Finding the biaxial strain in the (010) plane that sets the strain normal to the plane of Si3Ge3N8 (Pm)

At what biaxial strain in the (010) plane does the strain normal to the plane of Si3Ge3N8 (Pm) reach -0.46 %, to within 0.09 %? We answer this with calculations using PBEsol in VASP. The calculations can be carried out only at the following settings: -2, -1, +1 and +2 %.

We begin at -2 % and obtain 1.00 %. It is known that a crystal that is stretched in a plane usually gets thinner across it. With the present result too high, that points us towards +1 %, and the calculation there gives -0.41 %. That result is close enough to the target of -0.46 %, and the search ends after two runs.